Calculations with PBE in GPAW were used to establish at which thickness of a film with (001) faces the net spin moment per atom of Fe (bcc) comes to 2.78 μB, with a tolerance of 0.02 μB. Of all conceivable settings, runs are possible only at 4.2, 9.9, 15.6 and 21.2 Å.

The search was started at 21.2 Å, where a value of 2.33 μB was obtained. The first run was made at the extreme end of the available settings, and its result was too low. Only settings on one side therefore remain, and 15.6 Å was taken next. It gave 2.39 μB.

The change was in the right direction but insufficient, and 9.9 Å was therefore tried next, yielding 2.52 μB. The step was too small. A run further along, at 4.2 Å, resulted in 2.78 μB. The required value of 2.78 μB is reproduced within the tolerance. No further settings were tried.